## Crystals that contain nitrogen: picking one by its mean nearest-neighbour distance

We have 13 crystals that contain nitrogen and want one whose mean nearest-neighbour distance is 1.62 Å, give or take 0.02 Å. We calculate the mean nearest-neighbour distance for one candidate after another with r2SCAN in VASP.

We start with what we have, the mean atomic mass of every candidate:

| candidate | structure | mean atomic mass (u) |
|---|---|---|
| TaRuCN | P6_3mc | 77 |
| Zr2HfVN4 | C2/m | 58 |
| RuMoN2 | R-3m | 56 |
| HfN | rock salt | 96 |
| ScInN2 | Pmc2_1 | 47 |
| In6PN5 | Cm | 66 |
| TiNbMoN3 | Amm2 | 46 |
| ZrHfMo2N4 | Pmm2 | 65 |
| SiN2 | Pa-3 | 19 |
| Zr8Mo4CN3 | P-3m1 | 73 |
| AlCuNF | P3m1 | 31 |
| HfTi3N2 | Amm2 | 58 |
| AlGa2InPN3 | Pm | 44 |

We lean on a trend from earlier results. In crystals that contain nitrogen, the ones with a higher mean atomic mass mostly show a larger mean nearest-neighbour distance, and that tells us where to look.

We start with ScInN2, and its mean nearest-neighbour distance comes out at 2.12 Å.

The result is above the target, so we go for a lower mean atomic mass. With SiN2, at 19 u, we get 1.61 Å.

So this is the crystal we are looking for, and we stop after two runs.